We want to find the biaxial strain in the (11-20) plane at which the density of GaN (wurtzite) reaches 5.84 g/cm³, within 0.01 g/cm³. To answer this, we run PBEsol calculations in SIESTA. For this question, results are available only for 0, +1.2, +2.4 and +3.6 %.

We begin at 0 %, which gives 6.04 g/cm³. We know that stretching a crystal usually lowers its density. With the current value too high, this points to +2.4 % as the next setting, and the run there gives 5.84 g/cm³. The result is within the tolerance of the target value, so no further runs are needed. In total the search took two runs.